**Selecting from crystals of space group Imm2 that contain arsenic on the basis of band gap**

Here 10 crystals of space group Imm2 that contain arsenic are searched for a band gap of 0.538 eV, within 0.090 eV, with one candidate at a time calculated by mBJ in VASP 6.6.1. Prior to the calculations, PBE was used to relax the crystal structures.

The table below lists the mean atomic mass, already known, for each candidate.

```
candidate     mean atomic mass (u)
In3Sb2As                     110.5
Al3As2P                       43.6
Al2Ga3As3P2                   55.0
Al2InSbAs2                    73.4
GeAs2Te3S                     91.0
Ga4InAs5                      76.8
GaIn2As3                      87.4
Al2Ga3As3N2                   51.6
Al2Ga3Sb2As3                  73.1
Al2InAs2P                     58.3
```

Among crystals of space group Imm2 that contain arsenic, a higher mean atomic mass has mostly gone with a smaller band gap in earlier results, and this guides the search.

1. To begin with, Al2Ga3As3P2 is calculated and yields 2.182 eV.
2. With the result above the target, GeAs2Te3S is chosen for its higher mean atomic mass of 91.0 u. It gives 0.000 eV.
3. On a straight line through the two latest results, the target lies near a mean atomic mass of 82.1 u. Among the remaining candidates, Ga4InAs5 (76.8 u) is closest and yields 0.894 eV.
4. A straight line through the last two results puts the target at a mean atomic mass of about 82.5 u. Of those left, GaIn2As3 comes nearest (87.4 u), and it gives 0.516 eV.

So GaIn2As3, with 0.516 eV, is the crystal sought, found after four runs.